# Search over share of Te replaced by S for a given lattice parameter c of Ba2GeTe2Se2 (P2_1/m)

This search determines the share of Te replaced by S that gives Ba2GeTe2Se2 (P2_1/m) a lattice parameter c of 9.3625 Å within 0.0090 Å. Each run is an r2SCAN calculation in VASP. The available settings are limited to 0, 25, 50, 75 and 100 %.

Starting at 100 %, the result is 9.1035 Å. Starting from an extreme setting gave a value that is too low. That leaves settings on one side only, and the next run, with 50 %, gives 9.1918 Å.

The previous step did not go far enough, so 0 % is tried next, with the result 9.3687 Å. This run is within the tolerance. No further settings are tried. Interpolated between the runs, the setting for exactly 9.3625 Å is about 1.8 %.